Which of 13 crystals that contain potassium has a mean nearest-neighbour distance of 3.1367 Å, within 0.0500 Å? I calculated the mean nearest-neighbour distance with r2SCAN+rVV10 in the unnamed code, one candidate at a time. Each candidate's mean atomic mass was available before the search:

| candidate | mean atomic mass (u) |
|---|---|
| KGe2BiO6 (I-42m) | 49 |
| K2Ge2Pb2O7 (P-3) | 58 |
| K5AgS3 (P-62m) | 44 |
| RbKAl2H8 (Cmmm) | 16 |
| K5AgTe3 (P-62m) | 76 |
| K2Na2I2O (I4/mmm) | 56 |
| KZr2BiO6 (I-42m) | 53 |
| K2SnPbI6 (P4/mmm) | 117 |
| K3NaTeSeO8 (P3m1) | 34 |
| K2SnPbBr6 (P4/mmm) | 88 |
| K2CuCl4 (P4/mmm) | 41 |
| K2SnPbCl6 (P4/mmm) | 62 |
| KMnCuCl6 (P312) | 41 |

Among crystals that contain potassium, earlier results suggest that a higher mean atomic mass mostly goes with a larger mean nearest-neighbour distance. That gave me a way to choose.

I began with KMnCuCl6 and got 2.4659 Å.

Falling short of the target, I turned to a crystal with a higher mean atomic mass, K2SnPbCl6 at 62 u. It gives 2.9819 Å.

A straight line through the last two results puts the target at a mean atomic mass of about 68 u. Of the remaining candidates, K5AgTe3 comes nearest (76 u), and it gives 3.1391 Å.

That meets the target of 3.1367 Å, so this crystal is the one.